## Finding the share of S replaced by Se that gives SbSI (P2_1/m) the wanted volume per atom

This page tracks a search: what share of S replaced by Se brings the volume per atom of SbSI (P2_1/m) to 33.28 Å³, to within 0.06 Å³? The calculations use PBEsol in VASP. We can run the calculations only at 0, 25, 50, 75 and 100 %.

The first run, at 75 %, gives 33.05 Å³. The value is too low. With only one run we cannot tell the direction, so a second run at 100 % follows and gives 33.32 Å³.

With this result inside the tolerance, the search is complete. To hit 33.28 Å³ exactly, interpolation between the runs points to about 96.3 %.